### Screening crystals that contain titanium for a required mean nearest-neighbour distance

The task is to find which of 11 crystals that contain titanium has a mean nearest-neighbour distance of 2.092 Å, within 0.010 Å. The mean nearest-neighbour distance is computed with MACE-MPA-0+D3(BJ) in MACE 0.3.16, one candidate at a time.

We already have the mean atomic mass for all candidates, as listed here.

\begin{tabular}{lr}
\hline
candidate & mean atomic mass (u) \\
\hline
SrTi2PbO6 (Fm-3m) & 49 \\
MgTi2O5 (Cmcm) & 25 \\
Ti2GeO6 (C2) & 29 \\
HfTiSi2C4 (P3m1) & 41 \\
ZrHfTiPb3O9 (Pm) & 72 \\
CaTi2PbO6 (P4/mmm) & 44 \\
BaSrTi2O6 (I4mm) & 42 \\
Mg2TiSnO6 (R3) & 31 \\
Ti2CO6 (C2) & 23 \\
TiAl2PbO6 (Imm2) & 41 \\
Zr2TiSiO8 (I-4m2) & 32 \\
\hline
\end{tabular}

We rely on a trend seen earlier for crystals that contain titanium: where the mean atomic mass is higher, the mean nearest-neighbour distance is mostly larger as well. This helps decide which candidate comes next. First up is HfTiSi2C4, with a calculated mean nearest-neighbour distance of 1.938 Å. The result falls short, so we pick SrTi2PbO6, with a higher mean atomic mass of 49 u. Its result is 2.130 Å. According to a straight line through the two most recent results, the target corresponds to a mean atomic mass of about 47 u. The candidate closest to this value is CaTi2PbO6, with 44 u, and it produces 2.098 Å. This is close enough to the target, and the search among the candidates ends here after three runs.